## Matching a wanted minimum direct gap among crystals of space group Cm that contain nitrogen

Among 15 crystals of space group Cm that contain nitrogen, we search for one with a minimum direct gap of 1.17 eV, within 0.10 eV, calculating each candidate in turn with r2SCAN+rVV10 in VASP. All calculations start from crystal structures that PBEsol has already relaxed.

The following table gives the known mean atomic mass of each candidate.

| candidate | mean atomic mass (u) |
|---|---|
| Ga3InN4 | 48 |
| Al6As2PN3 | 32 |
| YAlGaN3 | 38 |
| ScGa2In3N6 | 51 |
| YSc2AlN4 | 33 |
| YSc2In2N5 | 48 |
| ScAl2GaN4 | 28 |
| GaInB2N4 | 33 |
| ScAl3N4 | 23 |
| Sc2Al3GaN6 | 27 |
| ScGaB2N4 | 24 |
| AlIn3N4 | 53 |
| In4N3Cl3 | 61 |
| YGaInN3 | 53 |
| Y2Sc2AlN5 | 36 |

Earlier results for crystals of space group Cm that contain nitrogen show that those with a higher mean atomic mass mostly have a smaller minimum direct gap. This trend guides the choice of candidates. For YSc2In2N5, the first candidate, the calculation returns 1.77 eV. Since the value lies above the target, we choose AlIn3N4 for its higher mean atomic mass, 53 u. Its result is 0.75 eV. Drawing a straight line through the latest two points, we expect the target at a mean atomic mass of about 51 u. ScGa2In3N6, with 51 u, is the nearest choice and returns 1.16 eV. This crystal fits the target, and the search finishes after three runs.